# A target substitution energy among point defects in crystals that contain rhodium

The aim is to find, among 13 point defects in crystals that contain rhodium, a crystal whose substitution energy is 1.7 eV within 0.1 eV. Each candidate is calculated in turn with MACE-MPA-0 in MACE.

Earlier calculations supply the change in volume per atom for all candidates, which are listed here.

<table>
<tr><th>candidate</th><th>crystal structure</th><th>defect</th><th>change in volume (%)</th></tr>
<tr><td>RhIr3O8</td><td>Cmmm</td><td>Cl-doped, cell of 24 atoms</td><td>3.80</td></tr>
<tr><td>Rh3Pb2Se2</td><td>R-3m</td><td>Al-doped, cell of 28 atoms</td><td>-1.65</td></tr>
<tr><td>MgRh6P4</td><td>P-6m2</td><td>As-doped, cell of 33 atoms</td><td>0.88</td></tr>
<tr><td>Zr2Rh</td><td>I4/mcm</td><td>Au-doped, cell of 24 atoms</td><td>0.94</td></tr>
<tr><td>RhB</td><td>NiAs type</td><td>S-doped, cell of 32 atoms</td><td>1.91</td></tr>
<tr><td>Rh2Sn</td><td>Pnma</td><td>Ga-doped, cell of 24 atoms</td><td>-1.44</td></tr>
<tr><td>Rh</td><td>fcc</td><td>Cu-doped, cell of 27 atoms</td><td>-0.46</td></tr>
<tr><td>YRh2Si2</td><td>I4/mmm</td><td>Co-doped, cell of 25 atoms</td><td>-1.04</td></tr>
<tr><td>Zr2Rh2BiSb</td><td>R3m</td><td>Se-doped, cell of 24 atoms</td><td>-1.23</td></tr>
<tr><td>Al4RhIr</td><td>P4/mmm</td><td>Ru-doped, cell of 24 atoms</td><td>0.00</td></tr>
<tr><td>PtRhW6</td><td>P4/mmm</td><td>Au-doped, cell of 32 atoms</td><td>0.32</td></tr>
<tr><td>Al4RhRu3</td><td>Im-3m</td><td>Ni-doped, cell of 32 atoms</td><td>-0.53</td></tr>
<tr><td>Al2CoRh</td><td>P4/mmm</td><td>Mn-doped, cell of 32 atoms</td><td>-0.37</td></tr>
</table>

Earlier results for point defects in crystals that contain rhodium show that those with a larger change in volume per atom mostly have a higher substitution energy, and this guides the choice. The first candidate is Co-doped YRh2Si2, and its substitution energy comes out as 0.9 eV. The result is too low. Next is Au-doped PtRhW6, whose change in volume per atom is larger at 0.32 %, and it gives 1.4 eV. By a straight line through the last two results, the target lies at a change in volume per atom of roughly 1.14 %. Next is Au-doped Zr2Rh (0.94 %), with a result of 0.6 eV. Au-doped Zr2Rh goes the wrong way, which shows that change in volume per atom is not all that matters. The search continues from here. Since the value is too low, Cl-doped RhIr3O8 follows, with its larger change in volume per atom of 3.80 %. The result is 2.4 eV. That is too high, so a crystal with a smaller change in volume per atom comes next: S-doped RhB, with 1.91 %. It gives 1.7 eV. This crystal meets the target within the tolerance, which ends the search.